I search for the biaxial strain in the (001) plane at which the density of SiSn (Cm) comes to 4.509 g/cm³, accepting a deviation of 0.008 g/cm³. Each run is a PBEsol calculation in VASP. I can only carry out calculations at -1, 0, +1 and +2 % and at no other setting.

At 0 % I obtain 4.564 g/cm³.

The result is too high. I know that stretching a crystal usually lowers its density, so the next setting is +1 %. It gives 4.509 g/cm³. This is within the tolerance, so the search ends here after two runs.